At which share of Ga replaced by Al does the mean nearest-neighbour distance of Ga4AsP3 (Amm2) come to 2.3745 Å, within 0.0007 Å? The following runs with PBEsol in ABINIT settle this. The workflow can run calculations only at 0, 25, 50, 75 and 100 %.

A first run at 0 % yields 2.3669 Å.

The first run used the setting at one end of the available range, and its result was too low. That leaves only the settings on one side, so the workflow moves on to 50 %, which gives 2.3746 Å.

The result is within the tolerance, which ends the search.